I looked for a crystal among 14 crystals that contain indium with an elastic constant C12 of 39.96 GPa within 5.00 GPa, calculating one candidate at a time with PBE in VASP.

The formation energy for each candidate, from earlier calculations:

```
candidate      structure  formation energy (eV/atom)
AlGaInSb3           P3m1                     -0.1198
ScGaInN3           P-3m1                     -0.4975
AlInHg      half-Heusler                      0.1662
GaIn2Sb2As          P3m1                     -0.1532
ScInN2               R3m                     -0.7536
Na2InTl            F-43m                     -0.1305
In5SbAsP3            R3m                     -0.1777
InFe2Co           P4/mmm                      0.1642
ScInAg2          Heusler                     -0.3131
GaInSb2             P3m1                     -0.1085
Li2LuInO4          I-4m2                     -2.3753
Sc4InN5           I4/mmm                     -1.4438
Ga2InP3             P3m1                     -0.3268
AlInBi2             P3m1                      0.0611
```

For crystals that contain indium, earlier results show a lower elastic constant C12 mostly in those with a higher formation energy. The search follows this.

For ScInAg2, the first candidate, the result is 80.19 GPa. Too high. I moved to a higher formation energy with AlInHg (0.1662 eV/atom), which gives 37.99 GPa. This is the crystal in question. The search is finished after two runs.